Question: which of the 11 crystals that contain zinc has a Debye temperature of 362 K, within 9 K? The Debye temperature is calculated with PBEsol in the unnamed code, one candidate at a time. Each candidate, with its mean atomic mass, which is already known:

```
candidate,mean atomic mass (u)
NbZn2 (cubic Laves),74.56
ZnAg2SiSe4 (I-4),78.14
Zn2SiGeSb4 (I-4),89.81
Zn2TeSe (P3m1),84.33
Ti3Zn2W (P4/mmm),76.37
ZnCuAgPt (Pmm2),107.97
ZnHgSe2 (Pna2_1),105.98
SrZnF4 (Cmc2_1),38.17
ZnTe (rock salt),96.49
ZnIn2O4 (spinel),51.29
ZnCd3As8 (C222),83.50
```

In earlier results for crystals that contain zinc, the Debye temperature is mostly lower where the mean atomic mass is higher. This is used to select among the candidates.

1. The first candidate is ZnCuAgPt. Its Debye temperature: 239 K.
2. The result falls short of the target. Next: ZnAg2SiSe4, whose mean atomic mass is lower (78.14 u). Result: 208 K.
3. Against the rule of thumb, ZnAg2SiSe4 moved the result away from the target. Mean atomic mass alone does not decide, and the search goes on. Since the last result is too low, the next candidate has a lower mean atomic mass: ZnIn2O4, at 51.29 u, giving 428 K.
4. The result exceeds the target. Next: NbZn2, whose mean atomic mass is higher (74.56 u). Result: 457 K.
5. Result for NbZn2: further from the target, against expectation from mean atomic mass. The search continues nonetheless. Since the last result is too high, the next candidate has a higher mean atomic mass: Ti3Zn2W, at 76.37 u, giving 363 K.

The result matches the target 362 K, so this is the crystal looked for. The search stops after five runs.